I looked for the strain along [100] under uniaxial stress that brings the effective hole mass of AlGaO3 (C2/m) to 3.43 mₑ, within 0.04 mₑ, using PBEsol in VASP 6.6.1 and trying one setting after another. The settings open to us are -1.6, -0.8, 0 and +0.8 %, and no other values can be run.

To begin with I tried +0.8 %, which gave 4.23 mₑ. With the first run at the very end of the range and its value too high, there was just one direction left to go. −0.8 % came next and gave 3.96 mₑ.

The value moved toward the target without reaching it, so the next run was at −1.6 %, further in the same direction, and came out at 3.42 mₑ. Since this lies within the tolerance, the search was complete after three runs. Interpolating between the runs, exactly 3.43 mₑ would be reached at about −1.585 %.